Screening crystals of space group P3_121 for a set minimum direct gap

Using PBE in VASP 6.6.1, we calculate the minimum direct gap of 11 crystals of space group P3_121, one at a time, until we find one at 6.438 eV within 0.200 eV. The following table gives the known mean atomic mass for every candidate.

```
candidate  mean atomic mass (u)
SnO2                       50.2
BeCl2                      26.6
AlBiO4                     50.0
HfO2                       70.2
BeBr2                      56.3
SiO2                       20.0
Te                        127.6
CdS                        72.2
BeF2                       15.7
ZrO2                       41.1
GaAsO4                     34.8
```

Earlier results for crystals of space group P3_121 show that those with a higher mean atomic mass mostly have a smaller minimum direct gap. We use this to guide the choice among the candidates. The first candidate is CdS, and its minimum direct gap comes out at 0.850 eV. The value lies below the target, so we turn to BeF2, whose mean atomic mass of 15.7 u is lower. It comes out at 8.437 eV. Joining the last two results with a straight line points to a mean atomic mass of about 30.6 u. Among the remaining crystals, BeCl2 is closest with 26.6 u. It yields 6.533 eV. BeCl2 meets the target with 6.533 eV, after three runs.